For Y2Sc2InN5 (R3m), we search for the strain along [0001] under uniaxial stress at which the effective hole mass equals 0.61 mₑ within 0.01 mₑ. All runs use PBEsol in VASP. Only -2.25, -1.5, -0.75 and 0 % are available as settings for the runs.

We start at 0 % and obtain 0.41 mₑ. The run at the extreme setting returns a value below the target. This leaves settings on one side only, and the next candidate there is -0.75 %. It yields 0.56 mₑ.

That moves toward the target but falls short, so the next run is at -1.5 %, which yields 0.57 mₑ. The last step went the right way but not far enough, so we go on to -2.25 %. It gives 0.63 mₑ. The search ends without a match. Settings -2.25 % and -1.5 % lie next to each other and enclose the target 0.61 mₑ, yet both miss the tolerance. We report -2.25 % as the closest, at 0.63 mₑ, and estimate by linear interpolation that the target corresponds to about -2.00 %.